The biaxial strain in the (001) plane at which the mean nearest-neighbour distance of AlIn7N8 (Pm) equals 2.085 Å, to within 0.001 Å, is found by calculations in VASP 6.6.1 with r2SCAN. Runs can be carried out at -1, -0.5, 0, +0.5 and +1 % and at no other setting.

The first run, at 0 %, gives 2.088 Å.
The value so far is too high. Since stretching a crystal usually moves its atoms apart, the next run uses −1 %. It gives 2.079 Å.
The linear estimate from the last two runs is about −0.33 %. The next run is at the nearest setting, −0.5 %, and gives 2.083 Å.
No setting meets the tolerance. The target 2.085 Å lies between the results for −0.5 % and 0 %, which are neighbours, but neither result is close enough. The closest is −0.5 %, with 2.083 Å. A straight line between the two results reaches the target at about −0.30 %.